The search covers 10 crystals that contain niobium and seeks a basal-plane phonon-limited resistivity at 300 K of 167.31 μΩ cm, within 1.00 μΩ cm. The basal-plane phonon-limited resistivity at 300 K of each candidate is calculated separately with PBEsol in the unnamed code. The table below lists the Drude plasma energy of every candidate, taken from earlier calculations.

| candidate | structure | Drude plasma energy (eV) |
|---|---|---|
| TaNbMo | I4mm | 7.244 |
| NbNiGe | P6_3mc | 2.499 |
| Zr2Nb2CN | P4mm | 4.313 |
| NbRe2 | I4/mmm | 8.033 |
| Nb2Ru | I4/mmm | 5.807 |
| Nb3AlRu2 | P4/mmm | 4.357 |
| Ta3Nb2 | I4/mmm | 8.604 |
| NbAlRh2 | P4/mmm | 6.313 |
| TaNbMoC2 | R3m | 5.640 |
| NbN | NiAs type | 3.487 |

Within crystals that contain niobium, earlier results link a higher Drude plasma energy to a smaller value of basal-plane phonon-limited resistivity at 300 K in most cases. The candidates are chosen accordingly. The calculation for NbN, taken first, yields 15.88 μΩ cm. This result is too low, so the next candidate has a lower Drude plasma energy: NbNiGe, with 2.499 eV. It gives 167.30 μΩ cm. The crystal therefore meets the requirement, and no further candidate is examined.